# Volume per atom screening across crystals that contain oxygen

Sought: a crystal, out of 11 crystals that contain oxygen, whose volume per atom is within 0.400 Å³ of 14.438 Å³. Method: MACE-MPA-0. Program: MACE 0.3.16. One candidate per run.

The following table gives the mean atomic mass, known beforehand, for every candidate.

```
candidate   structure  mean atomic mass (u)
ZrHfSn2O8        Pmm2                  52.9
Sn2O         I4_1/amd                  84.5
RbDyPdO3         Imm2                  67.1
Pt2RhIrO8        Immm                  67.8
Mg8ZnCdO10       R-3m                  26.6
LuScV2O8        I-4m2                  37.5
LaCuSbO        P4/nmm                  85.1
Ge3PbO8          C2/m                  46.1
TaRuSn2O6        Pmm2                  61.5
TiZnO3            R-3                  32.2
LaBi2ClO4      P4/mmm                  82.0
```

Trend for crystals that contain oxygen from earlier results: higher mean atomic mass, mostly larger volume per atom. The search follows this trend.

Run 1: Pt2RhIrO8, volume per atom 11.162 Å³. Too low. Moving to a higher mean atomic mass, LaCuSbO (85.1 u) is calculated next and gives 20.465 Å³. The result is too high. LaBi2ClO4, with a lower mean atomic mass of 82.0 u, follows and gives 18.506 Å³. Search ended without a match. From the results obtained and the search rule, the wanted crystal should have a mean atomic mass between 67.8 u and 82.0 u. No untried candidate falls in this interval. Closest result: Pt2RhIrO8, with 11.162 Å³.